Goal: a maximum zone-centre phonon frequency without LO shift of 742 cm⁻¹, within 30 cm⁻¹, among 10 crystals of four elements. Candidates are calculated singly with rev-vdW-DF2 in VASP. Each candidate comes with its mean atomic mass, which is already known:

| candidate | structure | mean atomic mass (u) |
|---|---|---|
| NbWSe2S2 | P3m1 | 83.1 |
| CdSnBiSb | Pmm2 | 140.5 |
| Ag2PbAsI | P3m1 | 125.0 |
| Mg2Sc2Te2S3 | P-3m1 | 54.4 |
| WMoTe3Se | P3m1 | 123.6 |
| PtSiSnC | R3m | 88.5 |
| AlBAsN | R3m | 31.7 |
| GeSnSeS | P2_1/m | 75.6 |
| GePbCO | P3m1 | 77.0 |
| GaBAsN | Amm2 | 42.4 |

Earlier results hold a useful trend for crystals of four elements. Their maximum zone-centre phonon frequencies without LO shift mostly fall as their mean atomic masses rise, so a higher mean atomic mass points to a lower maximum zone-centre phonon frequency without LO shift, and this guides the choice.

For the first candidate, GaBAsN, the result is 1341 cm⁻¹. The value exceeds the target. A crystal with a higher mean atomic mass is next, PtSiSnC with 88.5 u, and it gives 754 cm⁻¹. This is the crystal sought. It was found after two runs.